## Finding the strain along [001] under uniaxial stress that gives HfO2 (P4_2/nmc) a chosen band gap

Here the task is to find the strain along [001] under uniaxial stress that brings the band gap of HfO2 (P4_2/nmc) to 4.385 eV, with a tolerance of 0.007 eV. The runs are done with LDA in Elk. I should add that the structures themselves were relaxed earlier with PBEsol, not with the method used for these values. Keep in mind that the only settings I am able to compute are -1.5, 0, +1.5 and +3 %.

To start, I take 0 % and get 4.466 eV. That is too high, and a single run does not tell me which way to go, so I try +3 % next. This gives 4.519 eV. Wrong direction, then. At -1.5 %, on the other side, the result is 4.384 eV. That meets the target 4.385 eV within the tolerance, and I stop. An interpolation between the runs puts the exact value of 4.385 eV at about -1.48 %.